**Adjusting pressure to reach a target lattice parameter c in ErSc (WC type)**

We want the pressure at which ErSc (WC type) has a lattice parameter c of 5.343 Å, with a tolerance of 0.020 Å. Each run is a PBEsol calculation in VASP 6.6.1. For this question, the set of allowed settings is fixed: 0, 2, 4, 6 and 8 GPa.

Run 1 is at 0 GPa and gives 5.394 Å. The next run uses 2 GPa and gives 5.299 Å. This choice follows from two facts: the value so far is too high, and pressure usually shortens the lattice parameters. No available setting meets the tolerance. The settings 0 GPa and 2 GPa are neighbours, and the target of 5.343 Å falls between their results. Of these, 2 GPa comes closest, with 5.299 Å. Linear interpolation between them places the target at about 1.1 GPa.